# Effective electron mass of crystals with the half-Heusler structure and selection of a candidate

Among 11 crystals with the half-Heusler structure, a crystal with an effective electron mass of 0.406 mₑ ± 0.020 mₑ is sought. Candidates are calculated one after another using Elk at the PBEsol level. All structures were relaxed beforehand with r2SCAN, and these geometries were kept for the present calculations. Values of minimum direct gap from earlier calculations are given for all candidates in the following table.

| candidate | minimum direct gap (eV) |
|---|---|
| TaRuBi | 0.8 |
| HfIrSb | 0.9 |
| TiIrSb | 1.7 |
| TiIrAs | 0.7 |
| ZrIrSb | 1.6 |
| NbRuBi | 1.5 |
| ZrSO | 1.5 |
| NbRuAs | 1.5 |
| ScPdP | 1.0 |
| TiCoSb | 1.8 |
| TaRuAs | 0.9 |

Among crystals with the half-Heusler structure, a larger minimum direct gap has mostly been found together with a larger effective electron mass in earlier results, and the search is guided accordingly.

The search begins with TiIrSb, giving 0.638 mₑ. To bring the value down, the search moved to a smaller minimum direct gap: NbRuBi, with 1.5 eV, gave 0.301 mₑ. A linear estimate from the last two points places the target near a minimum direct gap of 1.6 eV. The closest remaining candidate is ZrIrSb, at 1.6 eV, which yielded 0.409 mₑ. With this result inside the tolerance, the search among the crystals was concluded after three runs.